For AlSb (wurtzite), the aim was to find the biaxial strain in the (0001) plane at which the band gap came to 0.723 eV, to within 0.020 eV. This was done by calculations with optB88-vdW, using CP2K 2026.2. Only the settings 0, +0.75, +1.5 and +2.25 % were open to calculation.

The first run, at +0.75 %, gave 0.950 eV. The value was too high. Since one run alone did not indicate the direction, a second one followed at +1.5 %, giving 0.844 eV. A straight line through the two most recent runs met the target at roughly +2.36 %. Since +2.25 % was the nearest available setting, it was taken next. It gave 0.722 eV. It fell within the tolerance, so the search stopped at this point.

All calculations mentioned in this section appear below, listed in the sequence in which they were run.

| strain (%) | band gap (eV) |
|---|---|
| 0.75 | 0.950 |
| 1.5 | 0.844 |
| 2.25 | 0.722 |